Which of 9 crystals of space group P-4m2 that contain tungsten has an elastic constant C13 of 154.7 GPa, within 2.0 GPa? The elastic constant C13 is calculated with PBEsol in the unnamed code, one candidate at a time. The table below lists the candidates together with their formation energy, as obtained in earlier calculations.

| candidate | formation energy (eV/atom) |
|---|---|
| Al2WMo5 | −0.217 |
| TaAl2W5 | −0.113 |
| TiAl2W5 | −0.130 |
| TaW7 | 0.061 |
| NbAl2W5 | −0.119 |
| Pt2WMo5 | −0.116 |
| VWC2 | 0.286 |
| WGeC2 | 0.714 |
| Al2W5Mo | −0.104 |

For crystals of space group P-4m2 that contain tungsten, earlier work suggests a general tendency: where the formation energy is higher, the elastic constant C13 is mostly higher as well. The search makes use of this.

The first calculation, for Al2WMo5, yields 127.7 GPa.

The result falls short of the target, and the search turns to a higher formation energy. The choice is TaW7, at 0.061 eV/atom, which yields 155.7 GPa.

With this value close to 154.7 GPa, the search has found its crystal after two runs.